Our question is simple to state: what pressure brings the lattice parameter c of MgGeAs2 (I-42d) to 10.85 Å, to within 0.03 Å? Calculations with PBEsol in the unnamed plane-wave code will tell us. Runs are available at 0, 1.5, 3 and 4.5 GPa and at no other settings.

Starting at 0 GPa, the calculation returns 11.04 Å.

A value that is too high can be corrected with some basic physics: pressure usually shortens the lattice parameters. So we move to 3 GPa. This gives 10.77 Å.

From a linear estimate through the last two runs we get about 2.1 GPa, so we run at the nearest available setting, 1.5 GPa. It gives 10.91 Å.

This search does not succeed. The neighbouring settings 1.5 GPa and 3 GPa give results on either side of the target of 10.85 Å, but both are outside the tolerance. The closer result belongs to 1.5 GPa, at 10.91 Å. Joining the two results with a straight line, we would expect the target at about 2.1 GPa.